The search concerns PbTiO3 (P4mm): which pressure gives a lattice parameter c of 3.8502 Å, within 0.0090 Å? It is carried out with LDA in SIESTA. No settings other than 0, 5, 10 and 20 GPa are available for runs.

The first run is made at 0 GPa. Result: 3.9826 Å. So far the result is too high. It is known that pressure usually shortens the lattice parameters. The next setting was therefore 10 GPa, which gave 3.8555 Å. At 10 GPa, 3.8555 Å is obtained, which meets the target of 3.8502 Å. This took two runs in all.